# Finding a crystal with a chosen effective electron mass among crystals that contain zinc

Which of these 8 crystals that contain zinc has an effective electron mass of 0.529 mₑ, within 0.050 mₑ? We calculate the effective electron mass with PBE in the unnamed plane-wave code, one candidate at a time. For each candidate, the minimum direct gap is known from previous calculations. We list these values first.

```
candidate          minimum direct gap (eV)
ZnCd2Se3 (Imm2)                        0.6
TiZn2SnO6 (C2/m)                       2.2
K4ZnSbAs (R3m)                         0.8
Mg4ZnO5 (I4/m)                         3.6
MgZr4ZnO10 (Amm2)                      4.4
ZnPb2Se2S (I-4m2)                      1.0
HfTiZn2O6 (C2/m)                       2.5
ZnGaTlO4 (R3m)                         0.4
```

We can use what is known about crystals that contain zinc. In earlier results, those with a larger minimum direct gap mostly had a larger effective electron mass, and we choose the next candidate accordingly. We start with ZnGaTlO4. Its effective electron mass is 0.111 mₑ. Too low. We therefore choose ZnPb2Se2S, with a larger minimum direct gap of 1.0 eV, and obtain 0.544 mₑ. This crystal meets the target of 0.529 mₑ within the tolerance, so it is the one we were looking for. The search took two runs.